Finding the strain along [001] under uniaxial stress that gives InP (zinc blende) the wanted isotopically pure lattice thermal conductivity at 300 K

I want to find the strain along [001] under uniaxial stress at which the isotopically pure lattice thermal conductivity at 300 K of InP (zinc blende) reaches 63.33 W/(m K), within 0.10 W/(m K), using PBEsol calculations in VASP. The settings open to me are -2.25, -1.5, -0.75 and 0 %, and nothing else.

First setting tried: 0 %. Result: 64.98 W/(m K). My starting point was already at the end of the range, and the result there was too high. That leaves only one direction to go, so the next run was -0.75 %, which gave 63.75 W/(m K). Closer, but not there yet. Going further in the same direction, -1.5 % gives 63.34 W/(m K). This is within tolerance, so the search ends after three runs.

All runs from this entry, in the order I carried them out, are in the table below.

| strain (%) | lattice thermal conductivity at 300 K, single isotopes (W/(m K)) |
|---|---|
| 0 | 64.98 |
| -0.75 | 63.75 |
| -1.5 | 63.34 |